# Crystals of space group P-3m1 that contain sulfur with a given volume per atom

For 11 crystals of space group P-3m1 that contain sulfur, the question is which one has a volume per atom of 18.68 Å³ within 0.40 Å³. Runs use PBE with SIESTA 5.4.2, one crystal at a time. Candidates listed with their known mean atomic mass:

```
candidate  mean atomic mass (u)
La2S3                        75
LiTiS2                       30
Cs2BaZrS4                    78
CdSn2S3                      74
Y2AsTe2S                     90
BaAg2S2                      83
GeSn2S3                      68
LiCrS2                       31
Y2NbTe2S                     93
Y2PTe2S                      83
ScTaS2                       73
```

In earlier results for crystals of space group P-3m1 that contain sulfur, those whose mean atomic mass is higher mostly have a larger volume per atom. The selection follows this rule, restricted to crystals of space group P-3m1 that contain sulfur.

First candidate: BaAg2S2, giving 24.71 Å³.

Above target, so a lower mean atomic mass is needed. GeSn2S3, at 68 u, gives 23.73 Å³.

Too high: the search moves to a lower mean atomic mass, choosing LiCrS2 (31 u). The result is 16.02 Å³.

Search result: none. The expected mean atomic mass lies between 31 u and 68 u, according to the search rule and the values computed so far. None of the untried candidates has a mean atomic mass in this range. The closest value, 16.02 Å³, belongs to LiCrS2.